Calculations with PBE in VASP 6.6.1 are used to find the biaxial strain in the (0001) plane that brings the volume per atom of Si4GeC5 (R3m) to 11.295 Å³ within 0.060 Å³. Only the following settings can be evaluated: -1.5, 0, +1.5 and +3 %.

At +3 %, the initial run gives 11.426 Å³. With the result too high, the next setting is chosen on the side indicated by physics: stretching a crystal usually gives it more volume. The run at 0 % returns 10.828 Å³. The results at 0 % and +3 % lie on either side of the target. A run at +1.5 %, between them, gives 11.124 Å³. The search ends without a setting that satisfies the tolerance. Between the adjacent settings +1.5 % and +3 % the result crosses 11.295 Å³, but neither value is close enough. Of the two, +3 % comes closest with 11.426 Å³. Interpolating linearly, the target would be reached at about +2.3 %.